**Which of the crystals of space group Cmcm has the wanted transverse speed of sound?**

We search 12 crystals of space group Cmcm for a transverse speed of sound of 2.97 km/s, within 0.10 km/s, calculating one candidate after another with MACE-MPA-0+D3(BJ) as implemented in MACE 0.3.16. From earlier calculations, we have the following values of volume per atom for the candidates.

| candidate | volume per atom (Å³) |
|---|---|
| SiPbO3 | 11.4 |
| Ge3N2O3 | 10.9 |
| SrAgPO4 | 14.3 |
| MgAgPO4 | 11.3 |
| BaSrHf2O6 | 14.2 |
| CdAgPO4 | 12.7 |
| CsAgO | 29.5 |
| CaAgPO4 | 13.0 |
| LiAgS | 17.5 |
| BaSrZr2O6 | 14.7 |
| CuAgSe | 19.3 |
| Y3NbO7 | 13.2 |

Earlier results for crystals of space group Cmcm show that those with a larger volume per atom mostly have a lower transverse speed of sound, which helps guide the choice here.

First up is CsAgO, which gives 1.21 km/s.

Too low, so a smaller volume per atom is called for. The next choice is CuAgSe, at 19.3 Å³, and it yields 1.51 km/s.

That is too low, so we turn to a crystal with a smaller volume per atom: SiPbO3, whose volume per atom is 11.4 Å³. It gives 2.96 km/s.

That makes it the crystal the search was after, and it ends after three runs.